# Which strain along [1-100] under uniaxial stress gives Ga2O3 (R-3c) the wanted volume per atom

To find the strain along [1-100] under uniaxial stress that gives Ga2O3 (R-3c) a volume per atom of 10.003 Å³ within 0.006 Å³, I ran MACE-MPA-0 calculations in MACE. Runs are possible only at -1.5, -0.75, 0, +0.75 and +1.5 %.

At +1.5 %, the first run gives 10.016 Å³. The value so far is too high. Since stretching a crystal usually gives it more volume, the next run was 0 %, which gave 9.960 Å³. The results at 0 % and +1.5 % bracket the target. At +0.75 %, between them, the value is 9.988 Å³. Between the neighbouring settings +0.75 % and +1.5 %, the result crosses 10.003 Å³, but neither one is within the tolerance. So no available setting meets the target. The closest result is 10.016 Å³, from +1.5 %. Linear interpolation puts 10.003 Å³ at about +1.15 %.